The task: find the biaxial strain in the (110) plane at which the density of MnCo (P4/mmm) comes to 9.650 g/cm³, within 0.010 g/cm³. The runs use PBEsol in Quantum ESPRESSO. We may pick from -3, -2, -1 and 0 %. No other setting can be run.

The search begins at 0 %, with a result of 9.358 g/cm³. Here the result is too low. It is known that stretching a crystal usually lowers its density. Following this, we try −2 %. It yields 9.555 g/cm³.

A straight line through the last two runs reaches the target near −3.0 %. The closest available setting is −3 %. It gives 9.657 g/cm³. The result matches 9.650 g/cm³ within the tolerance. We stop here.

For reference, every run is listed below in sequence.

```
strain (%)  density (g/cm³)
0                     9.358
−2                    9.555
−3                    9.657
```